The task is to find the pressure at which Zr2Pb4Sb2O13 (Imm2) has a lattice parameter a of 7.411 Å, to within 0.006 Å. The calculations use PBEsol in VASP. The runs were limited to 0, 3, 6 and 9 GPa, and any answer has to be chosen from among these settings.

We begin at 0 GPa, where the calculation gives 7.537 Å. The value so far is too high. Since pressure usually shortens the lattice parameters, the next setting to try is 3 GPa, which gives 7.491 Å.

From the last two runs, a linear estimate places the target at roughly 8.2 GPa. The next run is at 9 GPa, the closest available setting, and yields 7.412 Å. That result is close enough to the target of 7.411 Å, and no further runs are needed.